Picking a crystal by Young's modulus from crystals that contain zirconium

Target: a Young's modulus of 150.2 GPa (tolerance 10.0 GPa) among 8 crystals that contain zirconium. I run PET-MAD-S 1.6 in UPET on one candidate after another.

Earlier calculations give the following formation energy for the candidates:

```
candidate      structure  formation energy (eV/atom)
ZrWSi4              F222                     -0.3060
ZrTi5N6             C2/m                     -1.9577
Zr2W3N5            P-6m2                     -0.8466
Ca3Zr3In2N2        P-4m2                     -0.8777
Zr2TaAu             Ama2                     -0.2353
Zr3HfN4            P-6m2                     -1.9648
ZrTi2NbSi6Ge2       C222                     -0.4821
ZrTaN2             P-6m2                     -1.6439
```

I go by a trend from earlier results for crystals that contain zirconium: the ones with a higher formation energy mostly have a lower Young's modulus. The first crystal I calculate is ZrTaN2, with a Young's modulus of 438.4 GPa. Too high, so next a crystal with a higher formation energy: Zr2TaAu, at -0.2353 eV/atom. It gives 156.1 GPa. That is the one. I stop here.